## Finding the share of Ti replaced by Zr that gives TiSe2 (CdI2 type) a set lattice parameter a

For TiSe2 (CdI2 type), we search for the share of Ti replaced by Zr that brings the lattice parameter a to 3.52 Å. A result within 0.01 Å counts as a match. The method is rev-vdW-DF2, and the program is Quantum ESPRESSO. Only the following settings are possible for the runs: 0, 25, 50, 75 and 100 %.

At 50 %, the first run gives 3.65 Å. The value is too high. With only one run, we do not know which direction helps. We try 25 % next and get 3.59 Å.

The last change was in the right direction. It was not enough, so we go on to 0 %. This gives 3.52 Å. This is within the tolerance of the target, so the search ends.